Which share of Cl replaced by Br gives NaCl (rock salt) the wanted volume per atom

For NaCl (rock salt), we look for the share of Cl replaced by Br at which the volume per atom equals 26.16 Å³ to within 0.20 Å³. Each run uses PBEsol in Quantum ESPRESSO. We can run the calculation at 0, 25, 50, 75 and 100 %, but not at any other setting.

We start at 25 % and obtain 23.16 Å³. The first value is too low, and one point gives no direction. The run at 75 % returns 25.18 Å³. From the last two runs, a linear estimate gives 99 %. At 100 %, the closest available setting, the result is 26.12 Å³. With this, the target is met and the search is complete.